Which of 9 point defects in crystals that contain aluminium has a maximum gap near the Fermi level of 2.0 eV, within 0.1 eV? We calculated the maximum gap near the Fermi level with PBE in VASP, one candidate at a time. The candidates and their distance to the site's neighbours, taken from earlier calculations, are given below.

| candidate | crystal structure | defect | mean distance to neighbours (Å) |
|---|---|---|---|
| Ga3AlAs4 | Pm | 8.33% Zn | 2.4700 |
| VAlO4 | P6_3mc | Pb-doped, cell of 36 atoms | 2.1981 |
| Al3Ga2SbAs4 | R3m | Zn-doped, cell of 30 atoms | 2.4915 |
| Al2AsP | P3m1 | Ge-doped, +1.2% biaxial strain in the (0001) plane, cell of 36 atoms | 2.4719 |
| AlInCdO4 | Imma | Tl-doped, cell of 28 atoms | 2.2764 |
| AlGa5N6 | Cm | 10% Zn | 2.0299 |
| AlAuC2N4 | C2/m | 16.7% B | 1.3422 |
| Al2InAsP2 | P3m1 | 11.1% Cd | 2.5702 |
| Al3InN4 | Pm-3m | Y-doped, cell of 32 atoms | 2.1892 |

Earlier results for point defects in crystals that contain aluminium show that those with a larger distance to the site's neighbours mostly have a smaller maximum gap near the Fermi level. We used this to guide the choice.

For Al2InAsP2 with 11.1% Cd, the first candidate, the maximum gap near the Fermi level is 0.7 eV.

The result falls short of the target. AlGa5N6 with 10% Zn, with its smaller distance to the site's neighbours of 2.0299 Å, gives 1.9 eV.

This crystal meets the target of 2.0 eV, and the search ends.